# Strain along [001] under uniaxial stress needed for a chosen density in Zn2HgTe3 (P1)

Which strain along [001] under uniaxial stress brings the density of Zn2HgTe3 (P1) to 7.443 g/cm³? We accept results within 0.005 g/cm³. Each run is done with the unnamed plane-wave code at the PBEsol level. The list of possible settings is fixed: -2.4, -1.2, 0, +1.2 and +2.4 %. Runs at other settings are not possible.

The search begins at 0 %, with a result of 7.388 g/cm³. So far the result is too low. From physics, stretching a crystal usually lowers its density. The next setting is chosen on the side this points to. −1.2 % gives 7.415 g/cm³. A straight line through the last two points hits the target near −2.4 %. Running at −2.4 %, the closest setting, gives 7.441 g/cm³. That is close enough to 7.443 g/cm³. We stop after three runs.